Screening point defects in crystals that contain cadmium by defect formation energy

Among 13 point defects in crystals that contain cadmium, which has a defect formation energy of 2.39 eV? We accept a deviation of 0.10 eV. The defect formation energy comes from PET-OMAD-S calculations in UPET, one candidate at a time.

The maximum shift of a host atom of every candidate is known from earlier calculations. The table lists them.

| candidate | crystal structure | defect | max. shift of a host atom (Å) |
|---|---|---|---|
| KCdCl3 | cubic perovskite | Cl vacancy, cell of 39 atoms | 0.41 |
| Cd2TeS | P3m1 | Li interstitial, −0.75% biaxial strain in the (0001) plane, cell of 37 atoms | 0.13 |
| CdPt5As | P4/mmm | Pt interstitial, cell of 29 atoms | 0.12 |
| HgCdTe2 | P-4m2 | Hg interstitial, cell of 33 atoms | 0.18 |
| In2CdSnO4 | Pmm2 | Sn-on-Cd antisite, cell of 32 atoms | 0.33 |
| ZnCd3Te4 | P-43m | Cd-on-Zn antisite, cell of 32 atoms | 0.15 |
| ZnCdO2 | P3m1 | Cd interstitial, cell of 37 atoms | 2.15 |
| ZnCd4Te5 | R3m | Te vacancy (site 1 of 5), cell of 29 atoms | 0.84 |
| Cd4SeS3 | P3m1 | Se-on-S antisite (site 2 of 3), cell of 32 atoms | 0.10 |
| CdPb2SeS2 | P3m1 | S-on-Se antisite, cell of 24 atoms | 0.08 |
| CdCu2SiSe4 | I-4 | Cu vacancy (site 2 of 2), cell of 31 atoms | 0.15 |
| Zn2CdSeS2 | Imm2 | Cd-on-Zn antisite (next to 4 S), cell of 30 atoms | 0.17 |
| MgZnCd4S6 | P3m1 | S vacancy (site 2 of 6), cell of 35 atoms | 0.69 |

Among point defects in crystals that contain cadmium, those with a larger maximum shift of a host atom mostly have a higher defect formation energy, according to earlier results. The search follows this.

The first calculation, for the Cu vacancy in CdCu2SiSe4, gives a defect formation energy of 0.08 eV. The value is too low. Next comes the Te vacancy in ZnCd4Te5, whose maximum shift of a host atom is larger, at 0.84 Å. It gives 2.42 eV. This crystal fits. No further candidate is needed.